**Adjustment of pressure to reach a specified elastic constant C12 for MgGeO3 (R-3)**

This search addresses the pressure at which MgGeO3 (R-3) attains an elastic constant C12 of 163.50 GPa (tolerance 2.00 GPa), using UPET 0.3.1 at the PET-OMAD-S level. Runs could be performed at 0, 4, 8 and 12 GPa only.

At 0 GPa, a value of 134.45 GPa is obtained. The value from the first run at an extreme setting was found to be too low, which left settings on one side only. 4 GPa was taken next and gave 148.44 GPa. A linear estimate from the last two runs places the target near 8.3 GPa, so the closest available setting, 8 GPa, is used next and yields 163.50 GPa. This result is within the tolerance, so the search was concluded.